# Search for a target maximum zone-centre phonon frequency without LO shift among crystals of space group P-3m1

Calculations with PBEsol in the unnamed code are used to identify, among 12 crystals of space group P-3m1, a crystal with a maximum zone-centre phonon frequency without LO shift of 225.61 cm⁻¹, within 20.00 cm⁻¹. Candidates are taken one at a time. For each candidate, the bulk modulus has been determined in earlier calculations:

```json
[
  {"candidate": "Y3Mg2Sn", "bulk modulus (GPa)": 53.77},
  {"candidate": "Nb2VC3", "bulk modulus (GPa)": 317.97},
  {"candidate": "Hf2TiC3", "bulk modulus (GPa)": 251.41},
  {"candidate": "Al3NiCu2", "bulk modulus (GPa)": 147.84},
  {"candidate": "ZrMoN2", "bulk modulus (GPa)": 303.67},
  {"candidate": "Co2RuSi6", "bulk modulus (GPa)": 190.47},
  {"candidate": "PdPtTe4", "bulk modulus (GPa)": 66.36},
  {"candidate": "Sc3Sb2S", "bulk modulus (GPa)": 81.17},
  {"candidate": "LaAl2BiO6", "bulk modulus (GPa)": 159.28},
  {"candidate": "Ta2MoC3", "bulk modulus (GPa)": 347.67},
  {"candidate": "Zn2SnS3", "bulk modulus (GPa)": 82.35},
  {"candidate": "Y3Mg2In", "bulk modulus (GPa)": 51.73}
]
```

For crystals of space group P-3m1, a higher bulk modulus has in earlier results usually been accompanied by a higher maximum zone-centre phonon frequency without LO shift. The next candidate was selected accordingly.

For the first candidate, Zn2SnS3, the maximum zone-centre phonon frequency without LO shift comes out as 275.13 cm⁻¹.

This result is too high, so a crystal with a lower bulk modulus is taken next: Y3Mg2In, with 51.73 GPa. It gives 230.94 cm⁻¹.

As the result lies within the tolerance, the search ended with this crystal.